Using PBE in CP2K, we searched for the biaxial strain in the (001) plane at which the in-plane stress of VW (Cmmm) equalled 6.60 GPa within 0.70 GPa. Runs could be carried out only at -2, -1, +1 and +2 %, so the search was restricted to these settings.

We began at -2 % and obtained -7.55 GPa. At this stage the value was too low. It is known that more stretching needs more tensile stress. The search therefore continued with +1 %, and the result was 3.66 GPa.

Drawing a straight line through the last two results, we estimated the target at about +1.8 %. We ran at +2 %, the nearest available setting, and obtained 7.07 GPa. With the result inside the tolerance around the target of 6.60 GPa, the search finished after three runs.

The runs, in the order in which they were made, were as follows.

| strain (%) | in-plane stress (GPa) |
|---|---|
| -2 | -7.55 |
| 1 | 3.66 |
| 2 | 7.07 |